### Biaxial strain in the (100) plane as a control parameter for the mean nearest-neighbour distance of Mg2CdPb (Pmm2)

For Mg2CdPb (Pmm2), the biaxial strain in the (100) plane is sought at which the mean nearest-neighbour distance comes to 3.1260 Å, with a tolerance of 0.0006 Å. The runs are MACE-MPA-0 calculations performed in MACE 0.3.16. Within the present scheme, calculations are possible exclusively at -3, -2, -1 and 0 %.

The initial run is made at 0 % and yields 3.1392 Å. The current value is too high. It is known that stretching a crystal usually moves its atoms apart. The search therefore moves to -2 %, which yields 3.1274 Å. The last step went in the right direction but not far enough. The next run, at -3 %, further along, gives 3.1260 Å. With this result inside the tolerance, the search ends.